## The share of Se replaced by Te at which Sn4Se3S5 (R3m) reaches the lattice parameter c I was after

At which share of Se replaced by Te does the lattice parameter c of Sn4Se3S5 (R3m) come to 19.0945 Å, within 0.0400 Å? I tried to answer this with r2SCAN calculations in the unnamed plane-wave code. I could only run the calculations at 0, 33.3, 66.7 and 100 %, so the answer has to come from those settings.

I started at 33.3 % and got 18.8094 Å.
That is too low, and one run does not tell me which way to go, so I tried 66.7 % next. It gives 19.0914 Å.
That result lies within the tolerance, so two runs were all it took.